The question here is which of 10 crystals of space group Pmm2 that contain phosphorus has a density of 5.78 g/cm³, within 0.20 g/cm³. The density is calculated for one candidate at a time with PET-MAD-S 1.6 in UPET.

The mean atomic mass of every candidate is already known and is listed in the table below.

```
candidate     mean atomic mass (u)
GaIn3Sb3P                   101.30
Hg3SbP                      150.90
Al2In2Sb2AsP                 79.13
MgInP2C2                     37.52
In4BiSbP2                   106.50
Hg4PTe2Br                   146.05
Al2In4AsP5                   61.92
Ca2Li2AsP                    33.32
GaIn7As4P4                   81.07
Ca3SbP                       54.59
```

The choice is guided by earlier results for crystals of space group Pmm2 that contain phosphorus, where the density is mostly higher when the mean atomic mass is higher.

1. The first calculation, for Ca3SbP, yields 2.63 g/cm³.
2. Since the result lies below the target, a crystal with a higher mean atomic mass is taken next: In4BiSbP2, at 106.50 u, which gives 5.75 g/cm³.

Since the result lies within the tolerance around the target of 5.78 g/cm³, this crystal is the one sought, and the search is complete.